### Screening crystals that contain iridium for a target density

The question was which of 9 crystals that contain iridium had a density of 14.875 g/cm³, within 0.200 g/cm³. The density was calculated for one candidate at a time with r2SCAN in the unnamed code.

Each candidate's mean atomic mass had been known before the search and is given here.

```
candidate       structure  mean atomic mass (u)
AlCuIr2              P3m1                118.74
Ni2CuIr3             P3m1                126.27
Al2RhIr              P3m1                 87.27
Ti3Al3Co2IrRu3       Imm2                 69.82
Al2CuIr           Heusler                 77.43
Al6Cu3IrRu4          Amm2                 67.79
PdIrSiGe               Pm                 99.84
Al2CuIr            P4/mmm                 77.43
AlIrWMo              Pmmm                124.75
```

The search was guided by a trend seen earlier for crystals that contain iridium: where the mean atomic mass was higher, the density was mostly higher as well. The search began with Al2CuIr (Heusler), which gave 9.657 g/cm³. The value lay below the target, so AlIrWMo, with a higher mean atomic mass (124.75 u), followed. It gave 13.973 g/cm³. Since the value fell short of the target, the next candidate was Ni2CuIr3, with a higher mean atomic mass of 126.27 u. Its result was 16.227 g/cm³. The search stopped at this point. Its guiding rule, applied to the results obtained so far, pointed to a mean atomic mass between 124.75 u and 126.27 u. No untried candidate had a mean atomic mass in that interval. The nearest value found was 13.973 g/cm³, for AlIrWMo.